## Selecting one of the crystals of space group Cm by its band gap

Among 14 crystals of space group Cm, I looked for one with a band gap of 0.63 eV within 0.10 eV, calculating the band gap with TPSS in VASP 6.6.1 for one candidate at a time.

I list below the mean atomic mass of each candidate, which is known in advance.

```json
[
  {"candidate": "AlIn5As4P2", "mean atomic mass (u)": 80},
  {"candidate": "Mg3CdS4", "mean atomic mass (u)": 39},
  {"candidate": "Al5As4P", "mean atomic mass (u)": 47},
  {"candidate": "AlIn3N4", "mean atomic mass (u)": 53},
  {"candidate": "Mg3CdSe4", "mean atomic mass (u)": 63},
  {"candidate": "Ga5As4P", "mean atomic mass (u)": 68},
  {"candidate": "TaNb2CO2", "mean atomic mass (u)": 68},
  {"candidate": "Si3Ge9Sn4", "mean atomic mass (u)": 76},
  {"candidate": "Al2In4As3P3", "mean atomic mass (u)": 69},
  {"candidate": "In5As4P", "mean atomic mass (u)": 90},
  {"candidate": "GaIn5As4P2", "mean atomic mass (u)": 84},
  {"candidate": "Si4GeSn2C", "mean atomic mass (u)": 54},
  {"candidate": "Al2AsN", "mean atomic mass (u)": 36},
  {"candidate": "Sc3InO6", "mean atomic mass (u)": 35}
]
```

For crystals of space group Cm, previous results indicate that the band gap is mostly smaller when the mean atomic mass is higher. This guided my selection.

The search opened with Mg3CdS4, which yielded 2.80 eV. With the result too high, I selected Al2In4As3P3, which has a higher mean atomic mass of 69 u. It yielded 0.69 eV. This agrees with 0.63 eV within the tolerance, so no further candidates needed to be examined.